## Search among crystals that contain niobium for a target elastic constant C12

This section records a search among 11 crystals that contain niobium for one with an elastic constant C12 of 173.92 GPa, within 7.00 GPa. Each candidate was calculated in turn with CHGNet 0.3.0 in the chgnet package.

Earlier calculations give the mean nearest-neighbour distance of all candidates, as listed below.

| candidate | mean nearest-neighbour distance (Å) |
|---|---|
| Ba2NbFeO6 (P4/mmm) | 2.1803 |
| LiNbO3 (R-3) | 1.9608 |
| NbN (I4_1md) | 2.2449 |
| Ba2NbBiO6 (P4/mmm) | 2.2813 |
| Sr3HfNb2O9 (P4/mmm) | 2.2081 |
| NbP (I4_1md) | 2.5522 |
| NbIr3 (Cu3Au type) | 2.7822 |
| NbAs (I4_1md) | 2.6375 |
| NbN (rock salt) | 2.2255 |
| Li2NbVO6 (R3) | 1.8824 |
| Li2NbVO6 (R-3) | 1.9384 |

I relied on a trend seen in earlier results for crystals that contain niobium: where the mean nearest-neighbour distance is larger, the elastic constant C12 is mostly higher as well.

The first candidate is NbP, and its elastic constant C12 comes out as 134.89 GPa. Too low, so I looked for a larger mean nearest-neighbour distance and took NbAs (2.6375 Å). The result is 176.91 GPa. This meets the target: NbAs gives 176.91 GPa, after two runs in all.